## Finding the biaxial strain in the (0001) plane that gives NbVN2 (P-6) a chosen mean nearest-neighbour distance

We want the mean nearest-neighbour distance of NbVN2 (P-6) to equal 2.0952 Å, within 0.0030 Å. The setting we vary is the biaxial strain in the (0001) plane. Each run is an r2SCAN calculation in the unnamed plane-wave code. Only the following settings can be chosen for a run: -3, -1.5, 0, +1.5 and +3 %.

Let us start with 0 %. The result is 2.1238 Å. The current value is too high. Here the physics helps, since stretching a crystal usually moves its atoms apart. The next setting is therefore -3 %. It gives 2.0936 Å. This result is within the tolerance. No more runs are needed. For a finer answer, interpolate between the runs. This gives about -2.84 % for exactly 2.0952 Å.